Among 9 crystals of space group Pmmm, one with a maximum zone-centre phonon frequency without LO shift of 123.83 cm⁻¹, within 10.00 cm⁻¹, is sought. Candidates are calculated one at a time with PET-OMAD-S in UPET 0.3.1.

Known for all candidates is the mean atomic mass, listed here:

<table>
<tr><th>candidate</th><th>mean atomic mass (u)</th></tr>
<tr><td>GaIn3Te4</td><td>115.6</td></tr>
<tr><td>YNbB4</td><td>37.5</td></tr>
<tr><td>Ti3NbSi4</td><td>43.6</td></tr>
<tr><td>AlGaCu</td><td>53.4</td></tr>
<tr><td>ZrHf2MoSi4</td><td>82.1</td></tr>
<tr><td>ZrHfSi2</td><td>81.5</td></tr>
<tr><td>Ta2NbWGe8</td><td>101.6</td></tr>
<tr><td>Pb4Se3S</td><td>137.2</td></tr>
<tr><td>Sn8Te7S</td><td>117.2</td></tr>
</table>

Earlier results for crystals of space group Pmmm link mean atomic mass and maximum zone-centre phonon frequency without LO shift: where the mean atomic mass is higher, the maximum zone-centre phonon frequency without LO shift is mostly lower. This rule guides the search.

The first calculation, for ZrHf2MoSi4, gives 378.60 cm⁻¹.

The result is too high. Next is GaIn3Te4, whose mean atomic mass is higher at 115.6 u, and it gives 124.23 cm⁻¹.

Its result matches the target of 123.83 cm⁻¹ within the tolerance, and the search stops after two runs.